For WC (WC type), the aim was to find the pressure at which the electron mean free path at 300 K reaches 25.7 nm, to within 0.1 nm. The calculations were made with PBEsol in the unnamed code. As it stands, we can compute results at 0, 2.5, 5 and 7.5 GPa and at no other settings.

I began at 0 GPa, which gave 25.1 nm. 2.5 GPa was tried next, because the first run, made at the end of the range of settings, gave a value that was too low and left candidates on one side only. It gave 25.7 nm. As this is within the tolerance, no further runs were needed. The search took two runs in total.